To find out at which thickness of a film with (100) faces the density of states near the Fermi level of MoAs2 (C2/m) equals 0.67 states/eV per atom within 0.01 states/eV per atom, a series of r2SCAN runs was made in GPAW. We only have calculations at 3.9, 7.9, 11.8 and 15.8 Å, so those are the settings to choose from.

Starting at 11.8 Å, we get 0.53 states/eV per atom. That is too low, and one run doesn't show which way to go, so a second run follows at 7.9 Å. It gives 0.62 states/eV per atom. Right direction, too small a step. A run further along, at 3.9 Å, comes out at 0.67 states/eV per atom. This is close enough to the target of 0.67 states/eV per atom, and the search ends after three runs.